**Finding the thickness of a film with (010) faces that gives MgCu2O3 (Pmmn) the wanted mean nearest-neighbour distance**

At which thickness of a film with (010) faces does the mean nearest-neighbour distance of MgCu2O3 (Pmmn) reach 1.967 Å, within 0.003 Å? We answer this with PBEsol calculations in GPAW 26.7.0. Runs can be carried out at 4.7, 9.3, 14 and 18.7 Å but not in between or beyond these settings.

The search begins at 18.7 Å, with a result of 1.952 Å.

With the first run already at an end of the range and its value too low, there was just one direction left to go. Moving that way to 14 Å gave 1.958 Å.

The step helped, though not enough. Continuing to 9.3 Å gives 1.966 Å.

With the result inside the tolerance around the target of 1.967 Å, the search is complete.